Suppose we want a crystal with a formation energy of -1.34 eV/atom, give or take 0.08 eV/atom, among 11 crystals that contain carbon. We calculate the formation energy of the candidates one by one with PET-OMat-S, using UPET. The table below lists the mean nearest-neighbour distance for each candidate, taken from earlier calculations.

```
candidate  structure  mean nearest-neighbour distance (Å)
Zr2Hf2CN3         Cm                                2.271
V3WSi2C2        P3m1                                2.177
Ti8CN7          Cmmm                                2.122
Nb2W3C2N3         Pm                                2.207
CN              Pnnm                                1.432
Zr3V2CN4        R-3m                                2.199
Hf4CN2        I4/mmm                                2.242
Nb3WC2            Cm                                2.167
HfCrCN          P3m1                                2.120
Si3C            P3m1                                2.034
Si4SnPbC4       P3m1                                2.012
```

Earlier results for crystals that contain carbon show that those with a larger mean nearest-neighbour distance mostly have a lower formation energy. We used this to guide our choice of candidates. We begin the search with V3WSi2C2 and obtain a formation energy of -0.43 eV/atom. The result is above the target. Following the rule of thumb, we turn to a larger mean nearest-neighbour distance and try Zr2Hf2CN3 (2.271 Å), which gives -1.64 eV/atom. From a linear estimate based on the last two results, a mean nearest-neighbour distance of about 2.248 Å should reach the target. The best match left is Hf4CN2, at 2.242 Å, which gives -1.37 eV/atom. This is the crystal we were looking for, so the search ends here after three runs.